Which of the 9 crystals of space group Pm has a density of states near the Fermi level of 0.50 states/eV per atom, give or take 0.01 states/eV per atom? I checked one candidate at a time with AM05 calculations in SIESTA 5.4.2. Earlier calculations already give the mean nearest-neighbour distance of every candidate, listed below.

```
candidate    mean nearest-neighbour distance (Å)
Ta3NiSi4                                  2.4055
NiPd2PtGe4                                2.4451
Pd3RuSi2Ge2                               2.4554
Ti3NiSi4                                  2.4365
Ta2W3C2N3                                 2.1886
ZrTaW2Si4                                 2.5285
Nb2W3C2N3                                 2.1839
Al2Ni4BiSb                                2.4730
V2W3C2N3                                  2.1225
```

Among crystals of space group Pm, a larger mean nearest-neighbour distance has mostly gone with a higher density of states near the Fermi level in earlier results. That steered which candidate I picked next. ZrTaW2Si4 came first and gave 0.60 states/eV per atom. That is too high, so the next candidate needed a smaller mean nearest-neighbour distance: Ti3NiSi4, with 2.4365 Å. It gave 0.49 states/eV per atom. Since this is within the tolerance, this crystal is the answer, found after two runs.